**Biaxial strain in the (010) plane needed for Nd2Zn3Tl3 (Pmmm) to reach a target volume per atom**

The task was to find the biaxial strain in the (010) plane at which the volume per atom of Nd2Zn3Tl3 (Pmmm) reached 24.91 Å³, within 0.04 Å³. This was determined with PBE calculations in VASP. Runs were restricted to -1.6, -0.8, 0, +0.8 and +1.6 %.

A first calculation at -1.6 % returned 24.58 Å³. Because stretching a crystal usually gives it more volume, and because the value so far was too low, the search continued with 0 %. This run gave 25.00 Å³. A run at -0.8 %, between -1.6 % and 0 %, was made next because the target lay between their results. It gave 24.80 Å³. Between the neighbouring settings -0.8 % and 0 % the result crossed 24.91 Å³, but no available setting came within the tolerance. The best result was 25.00 Å³, from 0 %. A linear estimate placed the crossing near -0.36 %.

A complete log of the runs, in order of execution, follows.

| strain (%) | volume per atom (Å³) |
|---|---|
| -1.6 | 24.58 |
| 0 | 25.00 |
| -0.8 | 24.80 |